Using GLLB-SC in GPAW 26.7.0, candidates from 8 crystals of space group R-3m that contain nitrogen are calculated one after another to find an effective hole mass of 0.672 mₑ, within 0.010 mₑ. The crystal structures had been relaxed with PBEsol before these calculations. For each candidate, the band gap is already known from earlier calculations:

| candidate | band gap (eV) |
|---|---|
| Li9P2N | 2.63 |
| TiCdN2 | 1.93 |
| ScAlN2 | 2.33 |
| Zr3Ge3N8 | 2.77 |
| ZnGeN2 | 1.80 |
| Zr3Si3N8 | 2.64 |
| CdGeN2 | 0.82 |
| Si3Ge3N8 | 4.50 |

Guiding the choice is a trend seen in earlier results for crystals of space group R-3m that contain nitrogen, where a larger band gap mostly goes with a larger effective hole mass.

A first calculation, for ZnGeN2, yields an effective hole mass of 0.763 mₑ. Since the result is above the target, the next candidate has a smaller band gap. The choice is CdGeN2 (0.82 eV), which gives 0.673 mₑ. Here the search stops, since this crystal meets the target within the tolerance.